Here it is shown how the pressure can be found at which the maximum zone-centre phonon frequency without LO shift of GeTe (R3m) equals 153.7 cm⁻¹ to within 1.0 cm⁻¹. Each run is a calculation with r2SCAN in VASP 6.6.1. Runs are restricted to a fixed set of settings, namely 0, 1.5, 3, 4.5 and 6 GPa.

First, the calculation is run at 0 GPa, giving 156.8 cm⁻¹. The first run was made at an end of the range, and the value obtained was too high. Only the settings on one side therefore remain, so 3 GPa is tried next. It gives 144.3 cm⁻¹. The results at 0 GPa and 3 GPa lie on either side of the target. The next run is therefore made at 1.5 GPa, which lies between them, and 149.8 cm⁻¹ is obtained. Settings 0 GPa and 1.5 GPa are neighbours, and their results enclose the target, 153.7 cm⁻¹. Neither of them is close enough, so the search ends without a match. The best result, 156.8 cm⁻¹, is given by 0 GPa. By linear interpolation, the target would be reached at about 0.7 GPa.